Screening crystals that contain lithium for a specified maximum zone-centre phonon frequency without LO shift

Which of 10 crystals that contain lithium has a maximum zone-centre phonon frequency without LO shift of 365.9 cm⁻¹, within 20.0 cm⁻¹? We calculate the maximum zone-centre phonon frequency without LO shift with PBEsol in VASP, one candidate at a time.

For each candidate, the volume per atom is already known from previous calculations. The table collects these values.

```
candidate            volume per atom (Å³)
Rb2LiBiCl6 (P4/mmm)                30.218
KLiH2Se2 (P-4m2)                   21.816
LiWO3 (R-3c)                       10.466
CsLiMoSe4 (F-43m)                  45.846
LiAgGeN2 (P-4m2)                   11.853
SrLi2Ta2O7 (I4/mmm)                11.795
LiSnPb2 (Heusler)                  26.196
LiAsO3 (R-3)                        9.643
LiPd2Sn (Heusler)                  15.283
LiPb (CsCl type)                   21.627
```

The choice of the next candidate follows a trend seen in earlier results for crystals that contain lithium: a larger volume per atom mostly comes with a lower maximum zone-centre phonon frequency without LO shift. We take LiWO3 first and obtain a maximum zone-centre phonon frequency without LO shift of 836.0 cm⁻¹. We are above the target and move to LiPb, whose volume per atom of 21.627 Å³ is larger. This gives 258.2 cm⁻¹. Since the result falls short of the target, the next candidate has a smaller volume per atom. We take LiPd2Sn (15.283 Å³) and find 359.6 cm⁻¹. With this crystal the search reaches its goal. It takes three runs in all.